### Finding the pressure at which H5C9SClO (P-1) reaches a target density

For H5C9SClO (P-1), we look for the pressure that brings the density to 2.23 g/cm³, within 0.03 g/cm³. The runs are done with PET-MAD-S 1.6+D3(BJ) in UPET. Runs can only be done at 0, 2, 4 and 8 GPa. Nothing in between is available.

The first run, at 0 GPa, gives 1.72 g/cm³.

The value so far is too low. Since pressure raises the density, the next run moves to 4 GPa, which gives 2.06 g/cm³.

The last step went the right way but not far enough, so the next run is at 8 GPa. It gives 2.24 g/cm³.

This meets the tolerance, which ends the search after three runs.